# Finding the shear strain between [001] and [110] that gives ZnTe (zinc blende) a chosen mean nearest-neighbour distance

At which shear strain between [001] and [110] does the mean nearest-neighbour distance of ZnTe (zinc blende) reach 2.6396 Å, to within 0.0009 Å? Calculations with r2SCAN in VASP are used to find out. The choice of settings is limited to 0, +1.5, +3 and +4.5 %, and no further values can be calculated.

The first run, at 0 %, gives 2.6467 Å.

With the first setting already at the limit of the range and its result too high, every remaining candidate lies on one side. Next in line is +1.5 %, with a result of 2.6402 Å.

This meets the target. The setting sought is +1.5 %, where the value is 2.6402 Å, and two runs were needed to find it.